# Matching a wanted ionisation energy among films with (11-20) faces

Our task is to find, among 8 films with (11-20) faces, a crystal whose ionisation energy is 5.833 eV, within 0.100 eV. Each candidate is calculated in turn with r2SCAN, using VASP. The atomic positions and cell shapes come from an earlier relaxation with PBEsol. Earlier calculations give the following values of band gap for the candidates.

```
candidate          crystal structure    film  band gap (eV)
Hg5Se4S(11-20)                   R3m   8.6 Å          0.836
In2PN(11-20)                     R3m   7.6 Å          0.821
AlH3(11-20)                     R-3c   6.6 Å          2.870
AlGa2In2P5(11-20)                R3m   7.9 Å          1.591
ZnSnN2(11-20)                   P3m1   6.8 Å          0.271
AgBr(11-20)                 wurtzite  13.1 Å          1.926
Ca2N(11-20)                     R-3m   7.1 Å          0.148
Y2MgC2(11-20)                  P-6m2   7.5 Å          0.201
```

To choose the next candidate, we use a trend seen in earlier results for films with (11-20) faces: where the band gap is larger, the ionisation energy is mostly higher as well.

The search opens with Y2MgC2(11-20). Its ionisation energy is 2.857 eV. Too low, then, and so the next candidate should have a larger band gap. We take AgBr(11-20) (1.926 eV) and find 6.415 eV. A straight line through the last two results puts the target at a band gap of about 1.644 eV. Among the crystals left, AlGa2In2P5(11-20) comes nearest, with 1.591 eV, and it gives 5.640 eV. After three runs, the search ends without a match. Taken together, the results so far and the rule that guided the search place the wanted crystal at a band gap between 1.591 eV and 1.926 eV, yet none of the untried candidates falls in that range. The closest result was that of AlGa2In2P5(11-20), at 5.640 eV.